Search among 9 crystals of the Cu3Au type that contain tin for one with a Debye temperature of 196 K, with a tolerance of 8 K. The Debye temperature of each candidate is calculated in turn, with PET-OMAD-S in UPET 0.3.1.

Previous calculations give these mean nearest-neighbour distances for the candidates.

```
candidate,mean nearest-neighbour distance (Å)
SnPb3,3.453
Ag3Sn,2.951
Pt3Sn,2.831
Cu3Sn,2.694
Ni3Sn,2.600
Mg3Sn,3.134
LaSn3,3.351
YSn3,3.285
Pd3Sn,2.809
```

Within crystals of the Cu3Au type that contain tin, earlier results mostly pair a larger mean nearest-neighbour distance with a lower Debye temperature. The selection follows this.

The search starts with Pt3Sn, whose Debye temperature comes out at 244 K. Above target, so the next pick is Ag3Sn, whose mean nearest-neighbour distance, 2.951 Å, is larger. Result: 193 K. That matches the target within tolerance, and the search ends with this crystal.